## Target volume per atom of Sc2TaNbO8 (Pnc2): scan over biaxial strain in the (001) plane

The volume per atom of Sc2TaNbO8 (Pnc2) was to be brought to 11.925 Å³, within 0.020 Å³, by choice of the biaxial strain in the (001) plane. The runs used r2SCAN in VASP 6.6.1. Only the settings -1.2, 0, +1.2 and +2.4 % were available for the runs.

At 0 %, the first run gave 11.584 Å³.

The value so far was too low. Since stretching a crystal usually gives it more volume, the next run used +2.4 %, which gave 11.915 Å³.

The value lay within the tolerance, which ended the search.